Finding the biaxial strain in the (001) plane that gives GaCuTe2 (I-42d) a set in-plane stress

We want the biaxial strain in the (001) plane at which the in-plane stress of GaCuTe2 (I-42d) reaches 0.982 GPa, within 0.100 GPa. PW91 calculations in SIESTA answer this. We restrict the search to the settings we can compute, which are -1.6, -0.8, +0.8 and +1.6 %.

Run one uses +0.8 % and yields 0.559 GPa.
Physics points the way here: more stretching needs more tensile stress. With the value too low, we pick +1.6 %. The result is 1.039 GPa.
This lies within the tolerance of the target, so the search ends.